## Setting the pressure for a given volume per atom of NaLiSO (P3m1)

For NaLiSO (P3m1), the pressure is to be found at which the volume per atom comes to 16.023 Å³, with a tolerance of 0.400 Å³. The runs are done with PBE in VASP. The runs are restricted to 0, 5, 10 and 20 GPa.

The first run is made at 0 GPa, and 17.020 Å³ is obtained. It is known that pressure lowers the volume per atom. With the current value too high, the search was therefore moved to 5 GPa, which gave 14.876 Å³. Since no setting lies between 0 GPa and 5 GPa, and neither of their results is within the tolerance of the target, the search stops here. The target of 16.023 Å³ is bracketed by the two results. The closest result is 17.020 Å³, at 0 GPa, and a straight-line estimate gives about 2.3 GPa for 16.023 Å³.